At which pressure does the mean nearest-neighbour distance of TiV3O8 (P2/m) come to 1.895 Å, within 0.002 Å? We answer this with PBEsol calculations in GPAW 26.7.0. We can run the calculation at 0, 5, 10 and 15 GPa, and at no other setting.

The first run is at 0 GPa. It gives 1.908 Å.

The value so far is too high. We know that pressure usually brings the atoms closer together. The next setting is therefore 10 GPa. It gives 1.884 Å.

From the last two runs, a straight line gives about 5.4 GPa. We take 5 GPa, the nearest setting. It returns 1.895 Å.

That lies within the tolerance. The search took three runs.